For Co2NiIr (P4/mmm), the pressure giving a lattice parameter c of 7.0381 Å, within 0.0070 Å, was sought. The runs used MACE-MPA-0 in MACE. Runs were available for 0, 4, 8, 12 and 16 GPa, and only for these.

A first run was made at 4 GPa. It gave 7.0524 Å.

The value so far was too high. Because pressure usually shortens the lattice parameters, the next run used 8 GPa, which gave 7.0174 Å.

Neither 4 GPa nor 8 GPa gave a result within the tolerance, although the target of 7.0381 Å lay between their results and no available setting lay between them. The closest result was 7.0524 Å, for 4 GPa. A straight line between the two results reached the target at about 5.6 GPa.